The aim is to find the share of S replaced by Se at which BaS (rock salt) has a density of 4.398 g/cm³, within 0.030 g/cm³. Each run is a PET-OMAD-S calculation in UPET. Only the settings 0, 25, 50, 75 and 100 % are available for runs.

At 75 %, the result is 4.923 g/cm³. Since one run cannot show the direction, and the value is above the target, the next run is at 100 %. It yields 5.086 g/cm³. The result moved further from the target, so the setting is changed the other way, to 25 %. It gives 4.586 g/cm³. Not yet far enough. The search continues to 0 %, where the result is 4.403 g/cm³. This matches the target within tolerance. Four runs in total.